### Finding the share of Al replaced by In at which AlSb (zinc blende) reaches a chosen heat capacity at 300 K

We wish to determine the share of Al replaced by In that brings the heat capacity at 300 K of AlSb (zinc blende) to 24.2 J/(K·mol of atoms), to within 0.1 J/(K·mol of atoms). The calculations are made in UPET with PET-OMAD-S. In the present case, a calculation can be run at 0, 25, 50, 75 and 100 % only.

Our starting point is 50 %, which gives 23.5 J/(K·mol of atoms).

The value is below the target, but one run alone does not show which way to move. A second run at 100 % yields 24.2 J/(K·mol of atoms). The result meets the target of 24.2 J/(K·mol of atoms) within the tolerance, and no further runs are needed.